Which of 12 crystals of space group Cmmm has a mean nearest-neighbour distance of 2.5091 Å, within 0.0200 Å? To answer this, the mean nearest-neighbour distance is calculated for one candidate at a time with HSE06 in the unnamed code. Each candidate is listed below together with its mean atomic mass, which is already known.

```
candidate  mean atomic mass (u)
Ti4C3O                    30.44
V5Ir                      74.49
AlWSe2S2                  72.15
Ti4CN3                    30.69
ScAlN2                    24.99
Zr4CN3                    52.37
Hf2NbN                   115.97
Bi4TeSO4                 105.96
RuW                      142.45
BaCo2O3                   50.53
Hf4CN3                    96.00
Zr3NbC4                   51.83
```

In earlier results for crystals of space group Cmmm, a larger mean nearest-neighbour distance was mostly found where the mean atomic mass was higher. This relation, limited to crystals of space group Cmmm, is used to select candidates.

The first candidate is Ti4CN3, with a mean nearest-neighbour distance of 2.1047 Å.

This is too low, so the next candidate has a higher mean atomic mass: Bi4TeSO4, with 105.96 u. It gives 2.5149 Å.

The crystal sought has therefore been found, after two runs.